Question: what strain along [111] under uniaxial stress gives Si4GeC3 (P-43m) a volume per atom of 12.778 Å³, within 0.020 Å³? The runs below use PBE as implemented in GPAW 26.7.0. I can run calculations only at the following settings: -2, -1, 0, +1 and +2 %.

Starting at 0 %, I get 12.946 Å³. My current result is too high, and stretching a crystal usually gives it more volume. I therefore chose -1 % and obtained 12.864 Å³. A straight line through the last two runs reaches the target at about -2.0 %. The nearest available setting is -2 %, which gives 12.780 Å³. This meets the target within the tolerance, which ends the search after three runs.

All runs from this brief appear below in the order in which they were made.

| strain (%) | volume per atom (Å³) |
|---|---|
| 0 | 12.946 |
| -1 | 12.864 |
| -2 | 12.780 |